# Finding the biaxial strain in the (010) plane that gives ZrTiPb2O6 (Pmm2) a target density

We look for the biaxial strain in the (010) plane at which ZrTiPb2O6 (Pmm2) has a density of 7.635 g/cm³, within 0.010 g/cm³, and run PBE calculations in GPAW to find it. For this question, the data set offers runs at -1, 0, +1 and +2 % and nowhere else.

At 0 %, the first calculation yields 7.529 g/cm³. Because the value is too low and stretching a crystal usually lowers its density, the search chooses -1 % next. That run returns 7.629 g/cm³. The target, 7.635 g/cm³, is reached within the tolerance, and the search stops.